The target is an in-plane stress of 1.35 GPa for FeCo2Pd (I4/mmm), within 0.10 GPa. The setting to vary is the biaxial strain in the (001) plane. Each run uses EAM in LAMMPS 22 Jul 2025. The choice of setting is limited to -2.4, -1.2, +1.2 and +2.4 %.

Start at -2.4 %. The result is -3.41 GPa.
The result is too low. Recall that more stretching needs more tensile stress. We therefore try -1.2 % and get -1.48 GPa.
A linear estimate from the last two runs gives about +0.6 %. The closest setting we can use is +1.2 %. The result is 0.98 GPa.
The value moved toward the target but did not reach it. A run further on, at +2.4 %, gives 1.35 GPa.
The value lies within the tolerance, so we stop.